The goal is to find the pressure at which the volume per atom for SiTeO4 (Cmmm) comes to 10.991 Å³, within 0.050 Å³. I ran PBE+D3(BJ) calculations in CP2K 2026.2 at several settings. For reference, the setup only allows runs at 0, 5, 10, 15 and 20 GPa.

The first run, at 0 GPa, gives 11.298 Å³. The current value is too high, and pressure lowers the volume per atom. That makes 10 GPa the sensible next step. It gave 10.773 Å³. The linear estimate from the last two runs is about 5.8 GPa. I used the nearest available setting, 5 GPa, and got 11.019 Å³. That sits within the tolerance of the target, so no further runs are needed. Total: three runs.

Here are all the runs described above, in the order I ran them:

| pressure (GPa) | volume per atom (Å³) |
|---|---|
| 0 | 11.298 |
| 10 | 10.773 |
| 5 | 11.019 |